**Finding a crystal with a given ionisation energy among films with (010) faces**

This section identifies which of 10 films with (010) faces has an ionisation energy of 6.24 eV, within 0.10 eV. We calculated candidates one by one with r2SCAN+rVV10 in the unnamed code.

Earlier calculations provide the band gap for all candidates. The table lists them.

```
candidate	crystal structure	film	band gap (eV)
ScIn2Cu3O6(010)	C2/m	4.9 Å	0.89
LiInSe2(010)	Pna2_1	17.1 Å	2.24
SrW2O6(010)	C2/m	13.2 Å	1.68
Si2N2O(010)	Cmc2_1	11.0 Å	3.67
Nb2O5(010)	Pmmn	19.3 Å	1.60
TaGaO4(010)	P2/c	11.2 Å	3.71
NbAlO4(010)	Pbcn	11.3 Å	3.19
MgZnO2(010)	Pmc2_1	22.4 Å	2.09
LaTaO4(010)	P2/c	17.0 Å	4.38
YSc2In2N5(010)	Imm2	4.6 Å	1.35
```

For films with (010) faces, earlier results show that the ionisation energy is mostly higher where the band gap is larger. The search made use of this.

The first candidate is TaGaO4(010). Its ionisation energy is 7.90 eV. The value is too high. The next candidate, MgZnO2(010), has a smaller band gap of 2.09 eV and gives 5.17 eV. To raise the result, we chose Si2N2O(010), whose band gap is larger (3.67 eV). This gives 6.80 eV. A linear estimate places the target near a band gap of 3.13 eV. The closest remaining candidate is NbAlO4(010), with 3.19 eV, which gives 7.14 eV. For NbAlO4(010), the value went the wrong way. The band gap alone does not decide the result. To lower the result, we chose LiInSe2(010), whose band gap is smaller (2.24 eV). This gives 6.30 eV. This is the crystal that was sought.